The question addressed is at which strain along [001] under uniaxial stress the volume per atom of Ga3As2P (Imm2) comes to 21.62 Å³, within 0.01 Å³. It is answered with PET-OMAD-S calculations in UPET 0.3.1. No settings other than -2.25, -1.5, -0.75 and 0 % can be used for runs.

The first run, at 0 %, gives 21.79 Å³. The value obtained so far is too high. Since stretching a crystal usually gives it more volume, -1.5 % was run next, and 21.68 Å³ was obtained. From a straight line through the two most recent results, the target is expected near -2.32 %. At -2.25 %, the closest available setting, 21.62 Å³ is obtained. With this, 21.62 Å³ is reached within the tolerance, and no further setting is tried.